Here the question is at what strain along the line at right angles to a shortest lattice vector under uniaxial stress the band gap of ZrSnS4 (single layer) comes to 1.207 eV within 0.005 eV, and it is answered by GLLB-SC calculations run in GPAW. Before these calculations, the structures had been relaxed with r2SCAN. Runs are restricted to 0, +0.8, +1.6 and +2.4 %.

The first run, at 0 %, gives 1.274 eV.

The first run was made at one end of the available range, and its result was too high. Only settings on one side of it therefore remain, and the next run uses +1.6 %, which gives 1.210 eV.

The result meets the target of 1.207 eV within the tolerance, which ends the search.